# Selecting from crystals of space group P4/mmm by maximum zone-centre phonon frequency without LO shift

Goal: a maximum zone-centre phonon frequency without LO shift of 249.4 cm⁻¹ (tolerance 9.0 cm⁻¹) among 10 crystals of space group P4/mmm. Method: PET-OMat-S in UPET, one candidate per run. I start from the volume per atom of the candidates, which earlier calculations have already determined. The values are listed below.

| candidate | volume per atom (Å³) |
|---|---|
| Na4SrSe2I2 | 36.423 |
| Mn2GaCoN | 10.752 |
| Na4Mg2CS2 | 20.748 |
| Al9Ni2Pt | 14.347 |
| CdCuO2 | 11.871 |
| NbAl3Ni2 | 13.592 |
| Ta2CoRu | 15.284 |
| Ti2AlRh | 15.634 |
| NbAl2Co | 14.592 |
| PdIrSi2 | 13.901 |

I guide the choice by a trend seen in earlier results for crystals of space group P4/mmm: those with a larger volume per atom mostly have a lower maximum zone-centre phonon frequency without LO shift. My first calculation was for NbAl3Ni2. It gave 345.9 cm⁻¹. The result is above the target. Next came Na4Mg2CS2, with a larger volume per atom of 20.748 Å³, which gave 369.6 cm⁻¹. For Na4Mg2CS2 the value moved the wrong way, so the volume per atom is only a rough guide. The search continued. Since the value exceeds the target, I took Na4SrSe2I2, whose volume per atom is larger at 36.423 Å³. The result was 245.4 cm⁻¹. This crystal is the one I was looking for.